The electron affinity of Ge3Sn (R3m) as a function of thickness of a hydrogen-capped film with (11-20) faces

At which thickness of a hydrogen-capped film with (11-20) faces does the electron affinity of Ge3Sn (R3m) reach 4.046 eV, within 0.020 eV? This is answered by calculations with RPBE in VASP. The structures were not relaxed with the method used here but were obtained earlier with PBE. For this question, the available settings are 6.4, 8.5, 10.6 and 12.7 Å only.

The first run, at 8.5 Å, gives 3.719 eV.
The value is too low. To learn which way it moves, a second run is made at 12.7 Å, and the result is 4.051 eV.
This agrees with the target of 4.046 eV to within the tolerance, which ends the search after two runs.